A target maximum atomic spin moment among crystals of space group P4/mmm that contain oxygen

Among 8 crystals of space group P4/mmm that contain oxygen, a crystal with a maximum atomic spin moment of 1.5 μB within 0.1 μB is sought. The maximum atomic spin moment is calculated for one candidate at a time, with r2SCAN+SOC in VASP. Structural relaxation had been carried out separately, with r2SCAN, prior to these calculations. For each candidate, the density of states near the Fermi level has been obtained in earlier calculations. The values are as follows.

```
candidate  DOS within 0.2 eV of the Fermi level (states/eV per atom)
SrCaRu2O6                                                        0.2
TaRuPb2O6                                                        0.2
Sr2TaFeO6                                                        0.1
CdCoO2                                                           0.2
Ba2TaFeO6                                                        0.2
LaTiAl2O6                                                        0.1
TaFePb2O6                                                        0.1
CaNiO2                                                           0.5
```

For crystals of space group P4/mmm that contain oxygen, earlier results indicate that the maximum atomic spin moment is mostly smaller where the density of states near the Fermi level is higher. Candidates are chosen accordingly.

The search starts with Sr2TaFeO6, which gives 4.0 μB.

A higher density of states near the Fermi level is sought because the last value is too high. The candidate SrCaRu2O6 (0.2 states/eV per atom) is taken and gives 1.5 μB.

The crystal sought is thereby found, and no further candidates are examined.